For Al2InSb3 (P3m1), the strain along [1-100] under uniaxial stress giving a minimum direct gap of 1.68 eV (within 0.01 eV) is determined by a series of PBE0 runs in PySCF. The crystal structures had been relaxed beforehand with PBE. Calculations are available for 0, +0.5, +1 and +1.5 % only.

The search is started at 0 %, which gives 1.75 eV. The first run was made at the extreme setting and gave a value that is too high, so only settings on one side remain. The next run, at +0.5 %, gives 1.72 eV. A linear estimate from the last two runs places the target at about +1.17 %, so the nearest available setting, +1 %, is used. It gives 1.68 eV. The target of 1.68 eV is met within the tolerance, and the search is stopped.

The complete sequence of runs is given in the table below.

```
strain (%)  minimum direct gap (eV)
0                              1.75
0.5                            1.72
1                              1.68
```